## Setting the mean nearest-neighbour distance of ZrSn3S8 (single layer) through the biaxial strain in its plane

The question is at which biaxial strain in its plane the mean nearest-neighbour distance of ZrSn3S8 (single layer) reaches 2.5697 Å, within 0.0020 Å. It is answered by calculations with PBEsol in Quantum ESPRESSO. At settings other than -2.4, -1.2, 0, +1.2 and +2.4 %, no runs could be done.

The first run, at 0 %, gives 2.5593 Å. The current result is too low, and stretching a crystal usually moves its atoms apart. This fixes the side on which the next setting is chosen. At +1.2 % the calculation gives 2.5694 Å. This result is close enough to the target of 2.5697 Å, so the search stops here, after two runs in total.